**Exercise: the share of Ba replaced by Sr that gives Ba3TiMoO8 (R3m) a chosen density**

Problem: for Ba3TiMoO8 (R3m), which share of Ba replaced by Sr brings the density to 5.02 g/cm³ within 0.04 g/cm³? Each trial is a PBEsol calculation in VASP 6.6.1. Runs are possible only at 0, 33.3, 66.7 and 100 %.

At 0 %, the first run gives 5.34 g/cm³.

Result of the first run: too high, at the end of the range. Hence the search continues on the one remaining side, with 33.3 %, which gives 5.05 g/cm³. This lies within the tolerance, so the search ends after two runs.